A target band gap among crystals of space group I-4

Using RPBE in GPAW 26.7.0, we work through 9 crystals of space group I-4, one at a time, in search of a band gap of 1.51 eV within 0.10 eV. A relaxation with PBEsol provides the crystal structures used here.

For all candidates, the mean atomic mass is known in advance, as the following table shows.

```
candidate  mean atomic mass (u)
SiGeSn2O8                    39
YPS4                         41
Ga2CdTe4                    109
In2CdTe4                    122
InPS4                        46
HfSi5N8                      31
GaInCdTe4                   115
Hf2SiGeO8                    49
LaPS4                        50
```

Earlier results establish a rule that holds for crystals of space group I-4: as the mean atomic mass rises, the band gap mostly falls. This rule steers the search.

Our first calculation, for InPS4, gives a band gap of 2.48 eV. The result is too high. A higher mean atomic mass points to LaPS4, with 50 u, and the calculation gives 1.55 eV. The value lies within the tolerance, so this is the crystal in question and no further candidates need checking.